### Al3Pt2 (P-3m1): reaching a set mean nearest-neighbour distance by adjusting pressure

For Al3Pt2 (P-3m1), I want to know at which pressure the mean nearest-neighbour distance equals 2.4981 Å to within 0.0030 Å. I run GPAW 26.7.0 with r2SCAN at a series of settings to find out. For this question I am limited to the settings 0, 4, 8, 12 and 16 GPa, and I cannot place runs between them.

I started at 0 GPa, which gives 2.5175 Å. The value so far was too high. Since pressure usually brings the atoms closer together, I moved to 4 GPa, on the side this points to, and obtained 2.4983 Å. The run at 4 GPa gives 2.4983 Å, which meets the target. I needed two runs.